Among 14 crystals that contain yttrium, we search for a volume per atom of 12.24 Å³, with a tolerance of 0.50 Å³. The volume per atom is calculated for one candidate after another, with PBEsol in VASP.

The following table lists the mean atomic mass of the candidates, which is already known.

```
candidate             mean atomic mass (u)
LaY2ScO6 (P3m1)                         46
Y2ZrPbO6 (I-42m)                        57
Y6ZnGaC2 (Fm-3m)                        69
Y3Sc4AlN8 (Pmmm)                        37
YSc3Ga2N6 (Cm)                          37
YIr2 (cubic Laves)                     158
Y3TiN4 (Pm-3m)                          46
LaYBe3As4 (P-6m2)                       62
Y2ScGaN4 (R3m)                          44
Y3InN (Pm-3m)                           79
YPtBi (half-Heusler)                   164
YTl (CsCl type)                        147
Y3GaO6 (R3)                             43
YAl4N5 (R-3m)                           27
```

Among crystals that contain yttrium, a higher mean atomic mass mostly goes with a larger volume per atom. This is known from earlier results. It guided my choice.

For Y3TiN4, the first candidate, we get 13.05 Å³.

That value is too high. We move to a lower mean atomic mass and take Y3Sc4AlN8, whose mean atomic mass is 37 u. The result is 12.10 Å³.

With 12.10 Å³, Y3Sc4AlN8 meets the target. The search took two runs in total.